Target: an effective hole mass of 0.956 mₑ, within 0.050 mₑ, among 12 crystals of three elements. Candidates are run one by one with LAK in VASP 6.6.1. Candidates and their band gap, known from earlier calculations:

| candidate | structure | band gap (eV) |
|---|---|---|
| Sr4SeS3 | Pm-3m | 3.072 |
| CsPt2S3 | R-3m | 1.522 |
| Ga3B2N5 | I-4m2 | 3.567 |
| Al4Sb3As | P-43m | 1.225 |
| LuTaO4 | P2/c | 4.789 |
| CsSrH3 | cubic perovskite | 3.340 |
| CsLuSe2 | R-3m | 2.369 |
| Si2Ge3Sn | Cc | 0.926 |
| Sr3Si2Sb4 | C2/c | 0.909 |
| BaMg2Sb2 | P-3m1 | 1.292 |
| InBN2 | P-4m2 | 1.265 |
| Ga3InP4 | P-43m | 1.873 |

Earlier results show a pattern for crystals of three elements. Those with a larger band gap mostly also have a larger effective hole mass, which guides the next pick.

The first candidate is Sr3Si2Sb4. Its effective hole mass comes out at 0.353 mₑ.

Too low, so next is Ga3InP4, with its larger band gap (1.873 eV). It comes out at 0.246 mₑ.

For Ga3InP4, the result moved away from the target. Band gap does not tell the whole story, so the search continues. To bring the value up, CsSrH3 follows, whose band gap of 3.340 eV is larger. Result: 0.945 mₑ.

This is the crystal the search was for, and no further candidate is checked.